Finding the pressure that gives TiAl (P4/mmm) a desired transverse speed of sound

The question here is at which pressure the transverse speed of sound of TiAl (P4/mmm) reaches 4.092 km/s, within 0.007 km/s. Calculations with PET-OMAD-S in UPET are used to answer it. Calculations are available only at the following settings: 0, 2, 4, 6 and 8 GPa.

At 0 GPa, the first run gives 3.987 km/s. The opening run was placed at the edge of the range of settings. Its result fell short of the target, which leaves only the settings on one side to explore. Moving to 2 GPa gives 4.025 km/s.

From a linear estimate based on the last two runs, the target should be reached near 5.5 GPa. The closest setting we can use is 6 GPa, and it yields 4.092 km/s. This is within the tolerance, so the search ends here after three runs.